For 15 crystals that contain selenium, the minimum direct gap is computed one by one with PBE using GPAW 26.7.0, until a value of 1.06 eV within 0.07 eV is found. Prior to these calculations, all structures were relaxed using PBEsol. The candidates are listed below together with their known mean atomic mass.

```
candidate          mean atomic mass (u)
FeSeS (Pmn2_1)                    55.63
K2SnSe3 (P-1)                     72.30
Pt4Te3SeS4 (R3m)                 114.19
Mg3Zn2Se5 (Immm)                  59.85
In2CdSe4 (I-42m)                  93.99
NaLi3Se2 (Cmme)                   33.63
MgZnSe2 (R-3m)                    61.91
Zn5SeS4 (Cm)                      53.41
K2SeBr6 (Fm-3m)                   70.73
Zr3HfSe8 (P1)                     90.33
Cd3HgSe4 (Pm)                    106.71
Pb3TeSe2 (I4/mmm)                151.19
Pb6SeS5 (P-3m1)                  123.54
Cd4Te2SeS (Pm)                   101.98
Mg2SeS (P3m1)                     39.91
```

For crystals that contain selenium, a smaller minimum direct gap has mostly been found together with a higher mean atomic mass in earlier results, and candidates are chosen on this basis.

The search is begun with Mg3Zn2Se5, for which 0.50 eV is obtained.

Since the result is too low, a lower mean atomic mass is required. The candidate NaLi3Se2 (33.63 u) gives 1.74 eV.

A straight line through the last two results puts the target at a mean atomic mass of about 48.01 u. Of the candidates left, Zn5SeS4 comes nearest, at 53.41 u. It gives 1.95 eV.

The result for Zn5SeS4 moved away from the target, contrary to the rule of thumb, so the mean atomic mass is evidently not the only factor. The search is continued. Since the result is too high, a higher mean atomic mass is required. The candidate FeSeS (55.63 u) gives 1.10 eV.

The search is ended here, since this crystal is the one sought. It was found after four runs.